Setting the lattice parameter c of Al2Cu (I4/mcm) through the pressure

Using PBEsol in VASP, I looked for the pressure that brings the lattice parameter c of Al2Cu (I4/mcm) to 4.7906 Å, to within 0.0040 Å. Keep in mind that we can run it at 0, 1.5, 3 and 6 GPa, and at no other setting.

The first setting tried was 0 GPa, and it gave 4.8325 Å.
The value so far is too high. Since pressure usually shortens the lattice parameters, the next setting belongs on the side that corrects this, so I tried 3 GPa, which gives 4.7897 Å.
That meets the target within the tolerance, so there was no need to go further. In all, the search used two runs.